### Screening of crystals that contain aluminium for a chosen value of the maximum zone-centre phonon frequency without LO shift

Among 9 crystals that contain aluminium, I look for a maximum zone-centre phonon frequency without LO shift of 369.0 cm⁻¹ within 20.0 cm⁻¹. Each candidate is calculated in turn with MACE-MPA-0 in MACE. Earlier calculations give the volume per atom for each candidate, as summarised below.

```
candidate   structure  volume per atom (Å³)
AlGa3SbP3        P3m1                 23.09
AlCo2Cu          C2/c                 11.65
LaAl2BiO6       I-42m                 11.18
AlPd8          I4/mmm                 15.20
Al4CoPtIr2       Cmmm                 13.42
Al5Ga2BN8        P3m1                 10.37
AlCu2Ir        P4/mmm                 13.00
ZrHfAlN3         P3m1                 10.99
Al2Ni7Si2       P-6m2                 12.04
```

Among crystals that contain aluminium, a larger volume per atom has mostly gone with a lower maximum zone-centre phonon frequency without LO shift in earlier results, and I rely on this to choose among the candidates.

1. ZrHfAlN3 is calculated first and gives 616.5 cm⁻¹.
2. The result exceeds the target. I therefore choose AlPd8, whose volume per atom is larger at 15.20 Å³, and obtain 204.3 cm⁻¹.
3. From a linear estimate based on the last two results, I expect the target near a volume per atom of 13.52 Å³. The nearest remaining candidate is Al4CoPtIr2, at 13.42 Å³, which yields 378.2 cm⁻¹.

The value agrees with 369.0 cm⁻¹ within the tolerance, so this crystal is the answer to the search.